Search over pressure for a target minimum direct gap in MgO (rock salt)

The following runs, performed with PBE+D3(BJ) in VASP 6.6.1, seek the pressure that brings the minimum direct gap of MgO (rock salt) to 5.31 eV, with a tolerance of 0.03 eV. Calculations are available only at the following settings: 0, 3, 6 and 9 GPa.

A first calculation at 0 GPa returns 4.82 eV. At the extreme setting used first, the value was too low. This leaves only the settings on one side to be tried. The run at 3 GPa gives 4.99 eV.

A straight line through the last two runs reaches the target at about 8.6 GPa. The nearest available setting is 9 GPa, which gives 5.32 eV. The result is within the tolerance, so no further run is needed. In total, three runs were made.